## Screening crystals that contain antimony by band gap on the k-point mesh

The aim is to identify, among 13 crystals that contain antimony, a crystal with a band gap on the k-point mesh of 0.88 eV within 0.08 eV, calculating the band gap on the k-point mesh of one candidate after another with PBE+U in VASP. A gap below 0.1 eV counts as zero. For each candidate, the table gives the mean atomic mass, which is known in advance.

\begin{tabular}{lrr}
\hline
candidate & structure & mean atomic mass (u) \\
\hline
TaVSb2O8 & P-1 & 50.3 \\
Gd4GeSb7 & P1 & 129.5 \\
Co2Sb2O7 & Fd-3m & 43.0 \\
Co2SbAsO6 & Cmcm & 41.1 \\
FeCo4SbO8 & C2/m & 38.7 \\
Ba3MnSb2O9 & C2/c & 57.0 \\
Gd3Pd6Sb5 & Pmmn & 122.8 \\
MnCoSbO6 & P4\_2nm & 36.8 \\
Eu2FeSb2 & P6\_3mc & 120.7 \\
Eu12Rh5Sb & Immm & 136.7 \\
K2V2Sb2O7 & P-3m1 & 41.2 \\
Na3Cr2SbO6 & C2/m & 32.6 \\
MnPb2Sb6O18 & R3m & 55.1 \\
\hline
\end{tabular}

For crystals that contain antimony, earlier calculations indicate that where the mean atomic mass is higher, the band gap on the k-point mesh is mostly smaller. This trend steers the search.

The crystal MnCoSbO6 comes first, and its band gap on the k-point mesh turns out to be 0.75 eV.

To bring the result up, a crystal with a lower mean atomic mass is needed, and Na3Cr2SbO6, with a mean atomic mass of 32.6 u, gives 0.90 eV.

This result lies within the tolerance, and the crystal is the one sought.